Among 12 crystals that contain silicon, the aim is to find one with a formation energy of −2.11 eV/atom, within 0.10 eV/atom. The formation energy is calculated with PBEsol in ABINIT 10.8.3, one candidate at a time.

The table below lists the mean nearest-neighbour distance for each candidate. These values come from earlier calculations.

```
candidate	mean nearest-neighbour distance (Å)
TiNbSi4 (I4/mmm)	2.56
SiO2 (P4_12_12)	1.62
Ti3SiGe4 (P-43m)	2.45
Zr3SiO8 (P-4m2)	1.98
Si3GeSn2N8 (R3m)	1.92
SiC2O6 (C2)	1.40
SnSiO4 (I4_1md)	1.81
HfSi2 (fluorite)	2.68
HfSi2 (Cmcm)	2.55
Si2CO6 (C222)	1.48
TiNiRuSi2 (I-4m2)	2.40
Mg4TiSiO8 (F-43m)	1.83
```

Earlier work on crystals that contain silicon links the mean nearest-neighbour distance to the formation energy. Where the mean nearest-neighbour distance is larger, the formation energy is mostly higher as well. This guides the selection.

First, Ti3SiGe4 is examined. Its formation energy is 0.48 eV/atom.

The target lies below this value. The next crystal should have a smaller mean nearest-neighbour distance, and Si2CO6, at 1.48 Å, is chosen. Its result is −2.15 eV/atom.

This crystal meets the target of −2.11 eV/atom within the tolerance. Two runs were needed in total.